## Pressure required for a given band gap of Sr2ZrTiO6 (Pmm2)

For Sr2ZrTiO6 (Pmm2), the pressure is sought at which the band gap equals 2.31 eV within 0.01 eV. All runs use WC in SIESTA. The crystal structures had been relaxed with r2SCAN before these calculations. The data cover the settings 0, 2, 4, 6 and 8 GPa and no others.

The first run, at 0 GPa, gives 2.40 eV.

Too high a value at the very first setting, which lies at one end of the range, leaves settings on one side only. Of these, 4 GPa is tried next and gives 2.31 eV.

4 GPa is the answer: it gives 2.31 eV, close enough to 2.31 eV, after two runs.